## Elastic constant C33 across crystals that contain cadmium: finding a crystal with a set value

Among 10 crystals that contain cadmium, we search for one with an elastic constant C33 of 235.41 GPa within 7.00 GPa, calculating each candidate separately with SevenNet-l3i5+D3(BJ) in SevenNet 0.13.0. Here are the candidates together with their mean nearest-neighbour distance, taken from earlier calculations.

\begin{tabular}{lr}
\hline
candidate & mean nearest-neighbour distance (Å) \\
\hline
Cd2GeSnO6 (R3) & 1.9991 \\
CdS (P6\_3mc) & 2.5404 \\
CdGeCl6 (R3) & 2.3611 \\
Be3Cd3Se5S (P3m1) & 2.3262 \\
Zn4CdTe5 (R3m) & 2.6597 \\
Cd3Br4F2 (I4/mmm) & 2.4362 \\
HgCdSe2 (P6\_3mc) & 2.6634 \\
CdPb2I6 (P3m1) & 3.1617 \\
MgCdGe2O6 (R3) & 1.9410 \\
ZnCdSe2 (R3m) & 2.5065 \\
\hline
\end{tabular}

Here we rely on earlier results for crystals that contain cadmium, in which a larger mean nearest-neighbour distance mostly goes together with a lower elastic constant C33. A first calculation on Cd2GeSnO6 returns 184.38 GPa. As the value falls short of the target, the next candidate should have a smaller mean nearest-neighbour distance. This is MgCdGe2O6, at 1.9410 Å, which gives 237.51 GPa. With this crystal the search ends after two runs.